I ask at which biaxial strain in the (0001) plane the minimum direct gap of W2TeSe3 (P3m1) reaches 1.111 eV, within 0.010 eV, and answer this with LDA calculations in Quantum ESPRESSO 7.5. The structures used here had been relaxed beforehand with rev-vdW-DF2, a different method. Only the settings -0.5, 0, +0.5 and +1 % could be computed, so the answer has to be chosen from among them.

I start at +1 % and obtain 0.982 eV. My first result, obtained at one limit of the settings, was below the target. With only one direction left to explore, I ran +0.5 % next and obtained 1.043 eV.

A linear estimate from the last two points gives about -0.06 %. I therefore run at 0 %, the nearest available setting, and get 1.106 eV. The result agrees with 1.111 eV within the tolerance, which concluded the search. In total I made three runs.